At which pressure does the volume per atom of MoN2 (P6_3/mmc) reach 8.84 Å³, within 0.02 Å³? Calculations with PBEsol in VASP answer this. The settings available for runs are 0, 5, 10, 15 and 20 GPa, and no others.

We start at 0 GPa. The result is 9.31 Å³. The current value is too high. The next setting follows from physics, because pressure lowers the volume per atom. We choose 10 GPa. It yields 9.06 Å³.

A straight line through the last two runs reaches the target at about 18.8 GPa. The nearest available setting is 20 GPa. It gives 8.84 Å³. This is within the tolerance of the target, 8.84 Å³. The search ends here, after three runs.